# Setting the lattice parameter a of Co2NiRuSi8 (Cm) by pressure

Target: a lattice parameter a of 12.875 Å ± 0.010 Å for Co2NiRuSi8 (Cm). Setting varied: pressure. Method: optB88-vdW in VASP. Runs are available only at 0, 4, 8 and 12 GPa.

A first calculation at 12 GPa yields 12.605 Å. The result so far is too low. Since pressure usually shortens the lattice parameters, the next run uses 4 GPa, which gives 12.772 Å.

A straight line through the last two runs reaches the target at about −0.9 GPa. The nearest available setting, 0 GPa, gives 12.874 Å. The search is complete after three runs, since this value is within the tolerance.